Find which of 10 films with (11-20) faces has an ionisation energy within 0.09 eV of 5.22 eV. Each candidate is calculated in turn, using optB88-vdW in CP2K. The following table lists the band gap for each candidate, taken from earlier calculations.

```json
[
  {"candidate": "Y6Sc3Al3S4O14(11-20)", "crystal structure": "–", "film": "8 Å, S at the surface", "band gap (eV)": 2.962},
  {"candidate": "ZnSiN2(11-20)", "crystal structure": "P3m1", "film": "4.6 Å", "band gap (eV)": 1.063},
  {"candidate": "Si2GeC(11-20)", "crystal structure": "P6_3mc", "film": "6.9 Å", "band gap (eV)": 0.498},
  {"candidate": "SnPbSe2(11-20)", "crystal structure": "R-3m", "film": "8.7 Å", "band gap (eV)": 0.940},
  {"candidate": "AlGaAsN(11-20)", "crystal structure": "P3m1", "film": "7.1 Å", "band gap (eV)": 0.481},
  {"candidate": "Y6Sc3Al3Se4O14(11-20)", "crystal structure": "–", "film": "8 Å, Se at the surface", "band gap (eV)": 2.352},
  {"candidate": "ZnCdTeSe(11-20)", "crystal structure": "R3m", "film": "6.4 Å", "band gap (eV)": 1.456},
  {"candidate": "Y2ScAlO6(11-20)", "crystal structure": "–", "film": "8 Å, O at the surface", "band gap (eV)": 3.647},
  {"candidate": "CdTe(11-20)", "crystal structure": "wurtzite", "film": "6.9 Å", "band gap (eV)": 1.757},
  {"candidate": "Hf2CN4(11-20)", "crystal structure": "P-3m1", "film": "7.0 Å", "band gap (eV)": 2.051}
]
```

Earlier results suggest that, for films with (11-20) faces, a larger band gap usually comes with a higher ionisation energy, so we choose accordingly.

Starting with ZnCdTeSe(11-20), the calculated ionisation energy is 5.54 eV.

The value is too high. Moving to a smaller band gap, ZnSiN2(11-20) (1.063 eV) gives 5.80 eV.

The result for ZnSiN2(11-20) moved away from the target, against the rule of thumb, so the band gap is not all that counts. The search continues. Since the value exceeds the target, we choose a smaller band gap: AlGaAsN(11-20) (0.481 eV), which gives 5.24 eV.

This is the crystal we were looking for, so the search ends here.